**ZrSiC2 (P6_3mc): setting the mean nearest-neighbour distance by varying the thickness of a film with (10-10) faces**

At which thickness of a film with (10-10) faces does the mean nearest-neighbour distance of ZrSiC2 (P6_3mc) come to 1.89 Å, within 0.01 Å? This was determined from r2SCAN calculations in VASP 6.6.1. Runs can only be performed at the following settings: 5.7, 8.5, 11.4 and 14.2 Å.

A first calculation was made at 8.5 Å, giving 1.92 Å. As the result is too high and the direction is not yet clear from one point, 5.7 Å was tried as well. This gives 1.90 Å. With this, the tolerance is satisfied and the search was stopped.